# Search over share of In replaced by Al for a chosen lattice parameter c in In8Te2Se3S3 (P3m1)

Runs with MACE-MPA-0+D3(BJ) in MACE are used to find the share of In replaced by Al at which In8Te2Se3S3 (P3m1) has a lattice parameter c of 32.647 Å, to within 0.090 Å. Calculations are available only at the following settings: 0, 12.5, 50, 75 and 100 %.

Starting at 50 %, the result is 33.637 Å. The value is too high. As a single run gives no direction, a second is made at 12.5 %, giving 34.233 Å.

The step went the wrong way. A run on the other side, at 75 %, yields 33.122 Å. The last step went the right way but not far enough, so the next run is at 100 %. It gives 32.630 Å. This value is acceptable, being within the tolerance, and the search concludes with four runs in all.